# Finding the strain along [010] under uniaxial stress that gives NiPtSiGe (Pm) a chosen volume per atom

Calculations with PBEsol in Quantum ESPRESSO are used to find out at which strain along [010] under uniaxial stress the volume per atom of NiPtSiGe (Pm) equals 13.973 Å³, within 0.005 Å³. Only the following settings are available for runs: -1.5, -0.75, 0, +0.75 and +1.5 %.

The run at -1.5 % comes first and gives 13.906 Å³. Our current result is too low. We know that stretching a crystal usually gives it more volume, and this tells us to move to 0 %. There the value is 13.947 Å³.

A straight line through the last two runs reaches the target at about +0.95 %. The nearest available setting is +0.75 %, which gives 13.974 Å³. With 13.974 Å³ at +0.75 %, the target is met. In total we needed three runs.